## Finding the strain along [001] under uniaxial stress at which ZrNbPb2O6 (P4/mmm) has a desired volume per atom

Using VASP with PBE, we searched for the strain along [001] under uniaxial stress that brought the volume per atom of ZrNbPb2O6 (P4/mmm) to 14.368 Å³, within a tolerance of 0.010 Å³. Only the settings 0, +1, +2 and +3 % were available for the calculations.

A first calculation was performed at 0 % and yielded 14.221 Å³. The next step followed from the fact that stretching a crystal usually gives it more volume. Given that the value so far was too low, +1 % was evaluated and produced 14.295 Å³. Drawing a straight line through the last two points gave an estimate of about +2.0 %. The nearest available setting was +2 %, which gave 14.370 Å³. The target of 14.368 Å³ was thus met within the tolerance, and no further runs were made.

The following table records every run described above, in chronological order.

```
strain (%),volume per atom (Å³)
0,14.221
1,14.295
2,14.370
```